Which biaxial strain in the (001) plane gives Al5GaAs6 (Pmm2) a volume per atom of 22.629 Å³, within 0.040 Å³? Calculations with PET-OMAD-S, carried out in UPET 0.3.1, settle this. No settings other than -1.2, 0, +1.2 and +2.4 % can be run.

The first setting tried is 0 %. It gives 22.879 Å³. Because stretching a crystal usually gives it more volume, the search can respond to a value that is too high in a definite way. It continues with −1.2 %. That run gives 22.605 Å³.

With this value the target is reached within the tolerance. The search is complete. The exact target of 22.629 Å³ would correspond to about −1.09 %, by interpolation between the runs.